### Protocol: setting the uniaxial stress of CdNiCl4 (C2/m) through the strain along [010] under uniaxial stress

The aim of this experiment is to find the strain along [010] under uniaxial stress at which CdNiCl4 (C2/m) has a uniaxial stress of 0.683 GPa, with a tolerance of 0.100 GPa. The runs use rVV10 in VASP 6.6.1. We can perform runs at -2.4, -1.2, +1.2 and +2.4 %, but at no other settings.

At +2.4 %, the starting point, the calculation gives 1.349 GPa. The value so far is too high. Since more stretching needs more tensile stress, the next run moves to +1.2 %, which gives 0.695 GPa. The result lies close enough to the target of 0.683 GPa, and the search stops after two runs.